## Target formation energy: candidates from crystals that contain copper

The question is which of 11 crystals that contain copper has a formation energy of -0.2234 eV/atom, to within 0.0300 eV/atom. The formation energy is calculated for one candidate at a time with r2SCAN in the unnamed code.

The mean nearest-neighbour distance of each candidate is known from earlier calculations:

```
candidate	structure	mean nearest-neighbour distance (Å)
Y2ScCu2AgO6	C2	1.9662
AlCuAg	I4mm	2.5917
BaCu	P6_3/mmc	2.9342
NiCuAg4Sb2	Pmm2	2.7882
Cu2HgSiS4	I-42m	2.2395
AlCuWMo	F-43m	2.6671
CuPt2	CdI2 type	2.6251
AlCuIr	P3m1	2.5428
Al8Ni2CuAgPt4	Imm2	2.5627
FeCu2SnSe4	I-42m	2.4383
Al6CuPt2	I4/mmm	2.5233
```

The choice is steered by earlier results for crystals that contain copper, in which mean nearest-neighbour distance and formation energy mostly rise together, a larger mean nearest-neighbour distance going with a higher formation energy.

First up is Al6CuPt2, which gives -0.7185 eV/atom. Since that is too low, AlCuWMo is run next for its larger mean nearest-neighbour distance (2.6671 Å). It gives 0.1550 eV/atom. By a linear estimate the target sits at a mean nearest-neighbour distance of about 2.6048 Å, so the next candidate is AlCuAg, with 2.5917 Å, the nearest of those left. Result: -0.0923 eV/atom. The last two results, joined by a straight line, point to a mean nearest-neighbour distance of about 2.5517 Å. Running AlCuIr (2.5428 Å), the nearest remaining, gives -0.2418 eV/atom. That matches the target of -0.2234 eV/atom. Search closed after four runs.